The aim was to identify, among 11 crystals of space group Imm2 that contain oxygen, a crystal whose density is 5.4 g/cm³ to within 0.1 g/cm³, with each candidate calculated in turn by PBE in SIESTA.

For every candidate, the mean atomic mass was available beforehand and is given below.

```
candidate  mean atomic mass (u)
MgZn4O5                   36.58
Ti2SO                     35.95
NaNO2                     17.25
Ti3SiO4                   29.46
Zr3SiO4                   45.72
ZrHfTi2O8                 41.12
Na2Bi2SO3                 68.00
SrCaTa2O6                 58.56
BaSrTi2O6                 41.67
TiV3O8                    27.39
Hf3SiO4                   78.44
```

Among crystals of space group Imm2 that contain oxygen, a higher mean atomic mass has mostly gone with a higher density in earlier results, and the choice of candidates is guided by this.

A first calculation for Ti2SO gives 4.7 g/cm³.

The value lies below the target, and the next candidate, BaSrTi2O6, has a higher mean atomic mass of 41.67 u. It yields 5.4 g/cm³.

The search therefore ends with this crystal, which is the one that was sought.